Search over strain along [001] under uniaxial stress for ZnF2 (rutile), target transverse strain 0.69 % within 0.10 %, using PET-OMat-S in UPET. Settings other than -3, -1.5, +1.5 and +3 % cannot be run.

Beginning at +3 %: -1.24 %.

Value too low. Because a crystal that is stretched in one direction usually shrinks across it, the search moves to -1.5 %. Result: 0.62 %. This is within tolerance, and the search ends after two runs.